For TaRu3 (Cu3Au type), we search for the strain along [110] under uniaxial stress that gives a density of 13.50 g/cm³, within 0.01 g/cm³. Each run uses PET-OMat-S in UPET. We pick the answer from 0, +0.5, +1 and +1.5 %, because those are the only settings we can run.

Our first run uses 0 % and returns 13.59 g/cm³. With the value too high, we turn to +1 %, because stretching a crystal usually lowers its density. This run gives 13.53 g/cm³. Fitting a straight line to the last two runs puts the target near +1.50 %. We take +1.5 %, the closest setting, which yields 13.50 g/cm³. With this result inside the tolerance, the search is complete.

All runs from this page appear in the following table in the order in which they were made.

| strain (%) | density (g/cm³) |
|---|---|
| 0 | 13.59 |
| 1 | 13.53 |
| 1.5 | 13.50 |